**Identification of a crystal with a prescribed effective hole mass among crystals that contain germanium**

Which of 10 crystals that contain germanium has an effective hole mass of 1.56 mₑ, to within 0.07 mₑ, is determined by calculating one candidate after another with PBE in VASP 6.6.1. The following table lists the minimum direct gap of the candidates as determined in earlier calculations.

| candidate | minimum direct gap (eV) |
|---|---|
| HfGe3O8 (Immm) | 1.4 |
| Si5Ge7 (P3m1) | 0.5 |
| ZrSi2GeO8 (P3m1) | 3.9 |
| Si5GeN8 (Cc) | 4.2 |
| TiGeO4 (Pmmm) | 1.3 |
| Li2Be2GeS (P4mm) | 0.9 |
| Ge3Te2S (P-3m1) | 0.4 |
| Si2GeSnO8 (Pm) | 2.0 |
| Al2Ga2GeO8 (C2/m) | 2.8 |
| RbGeI3 (P2_1/m) | 2.6 |

The choice of the next candidate was guided by earlier results for crystals that contain germanium, according to which the effective hole mass mostly rises with the minimum direct gap.

1. Starting with Al2Ga2GeO8, a value of 3.55 mₑ is obtained.
2. With the result above the target, Ge3Te2S is selected next for its smaller minimum direct gap of 0.4 eV. This yields 0.03 mₑ.
3. From a linear estimate, a minimum direct gap of about 1.4 eV is expected to give the target. The calculation is therefore performed for HfGe3O8 (1.4 eV), the closest remaining candidate, giving 1.58 mₑ.

This is within the tolerance of the target, 1.56 mₑ, and this crystal is therefore identified as the one sought. The search ended after three runs.